For WO3 (ReO3 type), the biaxial strain in the (001) plane is varied until the calculated strain normal to the plane equals -0.07 % within 0.01 %. All runs use PBEsol in VASP 6.6.1. Only the following settings can be evaluated: -1, -0.5, +0.5 and +1 %.

A first calculation at +1 % yields -0.14 %.

The value so far is too low. Since a crystal that is stretched in a plane usually gets thinner across it, the next run uses -0.5 %, which gives 0.07 %.

The linear estimate based on the last two runs is approximately +0.50 %. The closest setting that can be used is +0.5 %, and it yields -0.07 %.

The result agrees with the target of -0.07 % within the tolerance, so no further runs are needed.